## Search over share of Al replaced by Sb for a target lattice parameter a of Al2Cu (I4/mcm)

At which share of Al replaced by Sb does the lattice parameter a of Al2Cu (I4/mcm) reach 5.9940 Å, within 0.0050 Å? r2SCAN+SOC calculations in the unnamed plane-wave code are used to find out. The accessible settings are limited to 0, 3.12, 6.25 and 25 %.

At 25 %, the first calculation yields 6.1486 Å. Since the first run, at the extreme setting, came out too high, the search can only move in one direction. 3.12 % comes next and gives 6.0062 Å.

A straight line through the last two runs reaches the target at about 1.2 %. The nearest available setting is 0 %, which gives 5.9947 Å. This meets the target within the tolerance, which ends the search.